The volume per atom of Ba2TiSnO6 (P4/mmm) is to be brought to 13.0 Å³, within 0.1 Å³. The required pressure is found by runs with CHGNet 0.3.0+D3(BJ), done in the chgnet package. Only the settings 0, 4, 8 and 16 GPa are available for runs.

The search is started at 0 GPa. The result is 13.6 Å³. The present value is too high. The side to search is set by a known relation: pressure lowers the volume per atom. Accordingly 8 GPa is used. It yields 13.0 Å³. The target of 13.0 Å³ is therefore reached within the tolerance. The search stops here.